**Tuning the band gap of BaSrTi2O6 (R3m) by biaxial strain in the (0001) plane**

Calculations with TASK in GPAW were used to locate the biaxial strain in the (0001) plane at which the band gap of BaSrTi2O6 (R3m) came to 3.074 eV, within 0.010 eV. All calculations used structures previously relaxed with PBEsol. Only the settings -2, -1, 0, +1 and +2 % were available for the calculations.

The search began at 0 %, which gave 2.924 eV. The first value was too low. To find the direction of change, a run at +2 % was added, yielding 3.067 eV. The target of 3.074 eV was thus met within the tolerance, and no further runs were made.